We look for the biaxial strain in the (10-10) plane that gives MgZnSi2O6 (R3) a minimum direct gap of 4.62 eV, to within 0.01 eV. Each run is a PBEsol calculation in VASP 6.6.1. Each run must use one of the listed settings. These are 0, +0.5, +1 and +1.5 %.

Run one is at 0 %. It yields 4.70 eV. At the end of the range, the first run gave a value that is too high. That leaves settings on one side only. Next is +0.5 %, which gives 4.61 eV. The result matches 4.62 eV within the tolerance. We stop here. Exactly 4.62 eV lies at about +0.444 %, interpolated between runs.